## Which value of the share of Ge replaced by Si gives Fe2GeSn (P-6m2) the required maximum atomic spin moment

Here is a search problem. For Fe2GeSn (P-6m2), at which share of Ge replaced by Si does the maximum atomic spin moment come to 1.50 μB within 0.01 μB? The runs use PBEsol in GPAW 26.7.0. The available settings are limited to 0, 33.3, 66.7 and 100 %.

Our first try is at 66.7 %, and it comes out at 1.40 μB. The result falls short, and we do not yet know which way to move. Trying 100 % gives 1.36 μB. The direction was wrong, so the next setting is 0 %, on the other side. The result is 1.50 μB. We are within the tolerance now, and the search stops.